**Tuning the density of NiRuGe2 (Pmn2_1) by biaxial strain in the (010) plane**

At which biaxial strain in the (010) plane does NiRuGe2 (Pmn2_1) have a density of 9.26 g/cm³? Tolerance 0.01 g/cm³. Runs use PET-OMat-S+D3(BJ) in UPET. The available settings are -3, -2, -1 and 0 %. Nothing in between can be run.

At 0 % the value is 9.04 g/cm³.

So far the value is too low. We know that stretching a crystal usually lowers its density. That points to -1 %, which gives 9.12 g/cm³.

From a straight line through the last two results: about -2.8 %. Nearest setting, -3 %, gives 9.26 g/cm³.

Close enough to 9.26 g/cm³. Search done after three runs.